Search over share of As replaced by Sb for a target density in GaB5As6 (Cm)

At which share of As replaced by Sb does the density of GaB5As6 (Cm) come to 5.609 g/cm³, within 0.040 g/cm³? Calculations with r2SCAN in the unnamed code are used to answer this. Runs are possible at 0, 33.3, 50, 83.3 and 100 % only, so the answer has to be one of these settings.

With the setting at 83.3 %, the first result is 5.933 g/cm³. A second run at 100 % is needed, because the value is too high and one point alone does not show the direction. It gives 6.017 g/cm³. The last two runs, joined by a straight line, point to about 19 %. The run is made at 33.3 %, the nearest available setting, with a result of 5.584 g/cm³. Here the target of 5.609 g/cm³ is met within the tolerance, after three runs in total.